## Selecting among crystals that contain manganese a crystal with a prescribed net spin moment per atom outside the frozen 4f shells

From 15 crystals that contain manganese, a crystal is to be identified whose net spin moment per atom outside the frozen 4f shells is 0.802 μB, within 0.030 μB. The net spin moment per atom outside the frozen 4f shells is obtained one candidate at a time from PBE+U calculations in VASP. For each candidate, the volume per atom has already been calculated. The values are as follows.

\begin{tabular}{lrr}
\hline
candidate & structure & volume per atom (Å³) \\
\hline
SrDyMn4O7 & C2 & 14.30 \\
Pr2MnGe2O8 & Imm2 & 13.51 \\
Dy2Mn2O7 & Fd-3m & 11.45 \\
BaHoMn2O6 & Cmmm & 11.92 \\
KErMnO4 & P4/nmm & 13.07 \\
GdErMn12P7 & P-6 & 12.80 \\
Nd2MnGaO6 & P2\_1/c & 12.29 \\
BaTm2MnO5 & I4/mcm & 13.83 \\
BaTmMn2O6 & Pmn2\_1 & 12.07 \\
HoMnBO4 & Pmc2\_1 & 12.25 \\
SrHoMn2O6 & Pmn2\_1 & 11.59 \\
Dy2Mn3Sb3O14 & C2/m & 12.48 \\
Ca3HoMn4O12 & Pm & 11.00 \\
Sr2Nd2Mn3O10 & I4/mmm & 12.51 \\
SmMn4Cu3O12 & Im-3 & 10.30 \\
\hline
\end{tabular}

Among crystals that contain manganese, the net spin moment per atom outside the frozen 4f shells has in earlier results mostly fallen as the volume per atom rises, and the search is guided accordingly.

The search begins with Sr2Nd2Mn3O10. Its net spin moment per atom outside the frozen 4f shells is calculated to be 0.647 μB. The result lies below the target. The next choice is therefore BaHoMn2O6, whose volume per atom of 11.92 Å³ is smaller. Its result is 0.700 μB. The last two results suggest, by a linear estimate, a volume per atom of about 10.78 Å³. Ca3HoMn4O12 is closest among those left, at 11.00 Å³. It yields 0.650 μB. The result for Ca3HoMn4O12 moved away from the target, contrary to the rule of thumb. The volume per atom is therefore not all that determines the result. The search continues. Since the value is too low, a candidate with a smaller volume per atom is chosen, namely SmMn4Cu3O12 (10.30 Å³). The calculation gives 0.797 μB. This crystal therefore satisfies the condition, and the search ends after four runs.